We searched among 10 crystals of space group P6_3/mmc for one with a maximum zone-centre phonon frequency without LO shift of 541.2 cm⁻¹, within 7.0 cm⁻¹, calculating the maximum zone-centre phonon frequency without LO shift of one candidate at a time with PET-MAD-S 1.6 in UPET 0.3.1. The volume per atom of each candidate was already known from earlier calculations and is listed below.

\begin{tabular}{lr}
\hline
candidate & volume per atom (Å³) \\
\hline
Zr2SnC & 18.2 \\
Sn2SN2 & 14.9 \\
Ta3C2 & 13.3 \\
Zr2MoN & 16.1 \\
Sn & 35.6 \\
LiBeAs & 15.8 \\
TiAlMo2C2 & 12.2 \\
LiBeSb & 19.7 \\
LiBeBi & 20.9 \\
Zr2RuN & 15.2 \\
\hline
\end{tabular}

For crystals of space group P6_3/mmc, earlier results indicated that a larger volume per atom mostly went with a lower maximum zone-centre phonon frequency without LO shift. We used this to choose among the candidates.

The first candidate was Sn, whose maximum zone-centre phonon frequency without LO shift came out as 182.8 cm⁻¹.

Since the value was below the target, the search moved to a smaller volume per atom with Zr2SnC, at 18.2 Å³, which gave 541.5 cm⁻¹.

With the value inside the tolerance around the target of 541.2 cm⁻¹, this crystal was the answer, found after two runs.